At which biaxial strain in its plane does the effective hole mass of PbI2 (single layer) come to 1.369 mₑ? The answer is found by calculations with PBEsol in FLEUR. A deviation of up to 0.008 mₑ is accepted. The structures used here come from a prior relaxation with r2SCAN. The available settings are limited to -1, -0.5, 0, +0.5 and +1 %.

The starting setting is 0 %. The calculated value there is 1.275 mₑ.

Since the value is too low, the setting has to change. Which way to change it is unknown after one run. The run at -0.5 % gives 1.235 mₑ.

The last two results define a straight line. This line meets the target at about +1.18 %. The next run uses the nearest setting, +1 %, and gives 1.366 mₑ.

This meets the tolerance. The workflow ends the search.